The task is to find which of 14 crystals that contain aluminium has a band gap of 3.067 eV, to within 0.100 eV. The band gap is calculated for one candidate at a time with PBEsol in SIESTA 5.4.2. Values of formation energy from earlier calculations are available for all candidates and are given here.

```json
[
  {"candidate": "BaZrAl2O6", "structure": "P4/mmm", "formation energy (eV/atom)": -3.0581},
  {"candidate": "VAlFe2", "structure": "Heusler", "formation energy (eV/atom)": -0.4491},
  {"candidate": "SrHfAl2O6", "structure": "P4/mmm", "formation energy (eV/atom)": -3.1228},
  {"candidate": "Ta3AlNi8", "structure": "R3m", "formation energy (eV/atom)": -0.3142},
  {"candidate": "AlSbP2", "structure": "R3m", "formation energy (eV/atom)": -0.0069},
  {"candidate": "AlBAsN", "structure": "R3m", "formation energy (eV/atom)": -0.7168},
  {"candidate": "AlGa5In2As8", "structure": "I-4m2", "formation energy (eV/atom)": -0.2962},
  {"candidate": "YSc3AlN5", "structure": "Cm", "formation energy (eV/atom)": -2.0098},
  {"candidate": "AlGaAsN", "structure": "Cm", "formation energy (eV/atom)": -0.4133},
  {"candidate": "LaYScAlO6", "structure": "R3", "formation energy (eV/atom)": -3.6785},
  {"candidate": "ZnAlIn", "structure": "P4mm", "formation energy (eV/atom)": 0.1596},
  {"candidate": "AlMo4S8", "structure": "F-43m", "formation energy (eV/atom)": -1.0835},
  {"candidate": "Al4Ni3", "structure": "C2/m", "formation energy (eV/atom)": -0.3824},
  {"candidate": "AlInP2", "structure": "R3m", "formation energy (eV/atom)": -0.3631}
]
```

The selection draws on earlier results for crystals that contain aluminium, in which a higher formation energy has mostly been accompanied by a smaller band gap.

1. The first candidate is VAlFe2, with a band gap of 0.000 eV.
2. Next comes LaYScAlO6, chosen for its lower formation energy of −3.6785 eV/atom because the last result was too low, and it yields 4.513 eV.
3. The straight line through the two latest results meets the target at a formation energy of about −2.6438 eV/atom. Among the remaining crystals BaZrAl2O6, with −3.0581 eV/atom, is closest, and its result is 1.647 eV.
4. From the last two results, a linear estimate puts the target at a formation energy of roughly −3.3655 eV/atom. Among those left, SrHfAl2O6 is nearest with −3.1228 eV/atom. It yielded 2.085 eV.

Search closed after four runs. On the results to date and the rule used to guide the search, the required crystal should have a formation energy between −3.6785 eV/atom and −3.1228 eV/atom. None of the candidates not yet tried falls within that range. The nearest result was that of SrHfAl2O6, at 2.085 eV.